# Selecting among crystals of three elements by cohesive energy

The question here is which of 11 crystals of three elements has a cohesive energy of 1.5 eV/atom, within 0.1 eV/atom, with the cohesive energy calculated for one candidate at a time at the Hartree-Fock level in VASP. The crystal structures used here had previously been relaxed with r2SCAN+D3(BJ). The table below gives the mean atomic mass of each candidate, which is known beforehand.

| candidate | structure | mean atomic mass (u) |
|---|---|---|
| SiSeS | P2/m | 46 |
| SiTeS | Ima2 | 63 |
| AsTeI | P3m1 | 110 |
| CSO | R3m | 20 |
| PTeI | P3m1 | 95 |
| Si2TeS3 | Cm | 47 |
| SeCO | R3m | 36 |
| SbTeI | P3m1 | 125 |
| BiTeI | P3m1 | 154 |
| SnSeS | P2/m | 77 |
| TeCO | R3m | 52 |

The choice of candidates was guided by earlier results for crystals of three elements, in which a higher mean atomic mass is mostly accompanied by a lower cohesive energy. The search starts with SeCO, for which the calculation gives 2.6 eV/atom. Because the last value is too high, SnSeS is chosen next for its higher mean atomic mass of 77 u, yielding 1.5 eV/atom. This value matches the target of 1.5 eV/atom within the tolerance, so this crystal is the one sought.